For GaAlN2 (P3m1), the biaxial strain in the (0001) plane is varied until the electronic permittivity reaches 5.172, within 0.006. Each value comes from PBEsol in VASP. Runs are restricted to 0, +0.8, +1.6 and +2.4 %, and no other settings can be requested.

Starting at 0 %, the result is 5.133. Since the first run already sat at the end of the range and fell short of the target, only settings on one side are left. Next is +1.6 %: 5.212. The last two runs, joined by a straight line, point to about +0.79 %. The closest setting we can use is +0.8 %, giving 5.170. This matches the target of 5.172 within tolerance. The search stops after three runs.